Searching crystals that contain antimony for a target Young's modulus

The task is to find, among 11 crystals that contain antimony, a crystal whose Young's modulus is 113 GPa within 2 GPa. Each candidate is calculated in turn with PET-MAD-S 1.6, using UPET.

The mean nearest-neighbour distance of every candidate is already known from earlier calculations. The table lists these values.

| candidate | structure | mean nearest-neighbour distance (Å) |
|---|---|---|
| Al12SbAsP10 | Amm2 | 2.385 |
| LiSbS3 | R3c | 2.479 |
| In4SbP3 | P-43m | 2.606 |
| Ga5SbAs3P | Cm | 2.440 |
| InBSbN | R3m | 1.884 |
| AlIn3SbP3 | Aem2 | 2.482 |
| CaCd2SbP | P3m1 | 2.805 |
| Na4Ag2SbAs | Amm2 | 2.841 |
| VGaSb4Se10 | Cm | 2.475 |
| Mg3SbAs | P2/c | 2.708 |
| AlGa7Sb4As4 | Pm | 2.519 |

Among crystals that contain antimony, a larger mean nearest-neighbour distance mostly goes with a lower Young's modulus, as earlier results show. The search uses this to pick candidates.

1. The first candidate is Ga5SbAs3P, with a Young's modulus of 99 GPa.
2. Below the target: the next choice is Al12SbAsP10, with a smaller mean nearest-neighbour distance of 2.385 Å, giving 112 GPa.

The match is within the tolerance, so the search over crystals is complete.